# Screening crystals that contain silicon by band gap

The goal is a crystal with a band gap of 7.35 eV, within 0.20 eV. The candidates are 13 crystals that contain silicon. We compute them one after another with r2SCAN0 in VASP 6.6.1. All structures had been relaxed with PBEsol before these calculations.

The mean atomic mass is already known for every candidate, as listed below.

| candidate | mean atomic mass (u) |
|---|---|
| SiGe5 (Imm2) | 65.2 |
| Cs2SiS4 (C2/m) | 60.3 |
| Si2SnO6 (C2) | 30.1 |
| Ba2SiGeO6 (P2_1) | 47.1 |
| SiGeN2O (Cc) | 28.9 |
| Si3GeO8 (Pmmm) | 23.7 |
| Si3N4 (Fd-3m) | 20.0 |
| Hf2TiSi3O12 (P2) | 37.8 |
| SiGeSnC3 (Cm) | 42.6 |
| Si3Sb4O12 (I-43d) | 40.2 |
| SiO2 (P4_2/mnm) | 20.0 |
| Si2Ge3SnN8 (Pm) | 36.1 |
| Ge2SiN4 (Imma) | 32.8 |

Previous results on crystals that contain silicon indicate that the band gap is mostly smaller where the mean atomic mass is higher. The search relies on this trend. The first candidate is SiO2. Its band gap comes out as 8.89 eV. The value lies above the target, so we move to a higher mean atomic mass. Si2SnO6 has 30.1 u and gives 6.37 eV. By a linear estimate, the target corresponds to a mean atomic mass of about 26.2 u. Si3GeO8, at 23.7 u, is the nearest remaining choice. It yields 7.36 eV. This crystal is therefore the one sought, and the search ends.